# Search over share of Cl replaced by Te for a target distance to the site's neighbours of BeCl2 (Ibam)

The aim was to find the share of Cl replaced by Te at which the distance to the site's neighbours of BeCl2 (Ibam) reached 2.425 Å, within 0.002 Å. Each run was a rev-vdW-DF2 calculation in VASP 6.6.1. Only 0, 5, 12.5 and 25 % were available as settings for the runs.

At 5 %, the first result was 2.421 Å.

The value was below the target. With only one run the direction was unknown, so a second run followed at 0 %, giving 2.034 Å.

The direction proved wrong, and the search went to 12.5 % on the other side, where the value was 2.426 Å.

This met the target within the tolerance. In all, three runs were made.

Between the runs, interpolation gave about 11.00 % as the setting for exactly 2.425 Å.